Searching crystals of space group R3m for a given volume per atom

Here's the question. We have 11 crystals of space group R3m. Which one has a volume per atom of 29.896 Å³, within 0.600 Å³? We calculate the volume per atom with r2SCAN+D3(BJ) in VASP 6.6.1, one candidate at a time. For each candidate we already know the mean atomic mass. Here it is:

```
candidate  mean atomic mass (u)
NaGaSeS                   50.94
MoS2                      53.36
Bi4Te3Se3                145.56
MgCdTe2                   97.98
BiSbTeSe2                123.26
AlSe                      52.98
GaHgSeS                   95.34
Ga2TeSe                   86.50
GaS                       50.89
WS2                       82.65
TaSe2                    112.96
```

Here is a useful trend. Among crystals of space group R3m, when the mean atomic mass is higher, the volume per atom is mostly larger too. Earlier results show this. We follow it.

For AlSe, the volume per atom is 24.855 Å³. That's our starting point. Too low. So next we want a higher mean atomic mass. That's WS2, at 82.65 u. It gives 17.955 Å³. That's the wrong way for WS2, even though the rule of thumb said otherwise. So the mean atomic mass isn't everything. The search goes on. To bring the value up, the next candidate has a higher mean atomic mass: Bi4Te3Se3 (145.56 u). The result is 31.845 Å³. Above target. Next is BiSbTeSe2, whose mean atomic mass is lower, at 123.26 u. We get 29.780 Å³. That matches 29.896 Å³. This is the one. It took four runs.